# A wanted mean nearest-neighbour distance among crystals that contain hydrogen: work so far

I have 13 crystals that contain hydrogen to choose from, and I want one with a mean nearest-neighbour distance of 1.1823 Å within 0.0300 Å. I compute the mean nearest-neighbour distance for one candidate at a time, with MACE-MPA-0 in MACE 0.3.16.

Here is the mean atomic mass of every candidate, known in advance.

| candidate | structure | mean atomic mass (u) |
|---|---|---|
| YAuH2O4 | Pm | 43.99 |
| Zr2VCoH6 | Amm2 | 29.84 |
| RbH | rock salt | 43.24 |
| Cs2AsPH4O8 | Pm | 31.48 |
| ZrHO | half-Heusler | 36.08 |
| SrGaGeH | P3m1 | 57.75 |
| TaNbH2O6 | R3 | 37.19 |
| KErZnH6 | P3m1 | 30.87 |
| CaBHO3 | P2_1/c | 16.65 |
| LaYH6O6 | P-6 | 23.56 |
| AlH3S3 | P2_12_12_1 | 18.03 |
| ZnAgP2HO7 | P-1 | 29.02 |
| TaVH | Cm | 77.63 |

Among crystals that contain hydrogen, earlier results show that a higher mean atomic mass mostly goes with a larger mean nearest-neighbour distance. I let this guide which candidate to try. The first candidate is TaNbH2O6, with a mean nearest-neighbour distance of 1.5864 Å. The value is above the target. I therefore chose LaYH6O6, with its lower mean atomic mass of 23.56 u, and got 1.1933 Å. This crystal meets the target of 1.1823 Å, and I stopped the search here.